# Finding the share of F replaced by H that gives BaClF (P4/nmm) the wanted lattice parameter a

To find out at which share of F replaced by H the lattice parameter a of BaClF (P4/nmm) equals 4.435 Å within 0.001 Å, a series of PBE runs was made in GPAW. The available runs cover 0, 25, 50, 75 and 100 %, and nothing in between or beyond.

Starting at 100 %, we get 4.426 Å.

At the end of the range, the first run gave a value that is too low. That leaves settings on one side only. Next is 75 %, which gives 4.433 Å.

Still short of the target, though moving the right way. Going on to 25 % gives 4.442 Å.

Somewhere between 25 % and 75 % the target is reached. A run at 50 %, in that range, gives 4.438 Å.

No setting hits the target of 4.435 Å. The results for 50 % and 75 %, which are neighbours, lie on either side of it, but neither is within the tolerance. The closer of the two is 75 %, with 4.433 Å. A straight line between the two results reaches the target at about 65 %.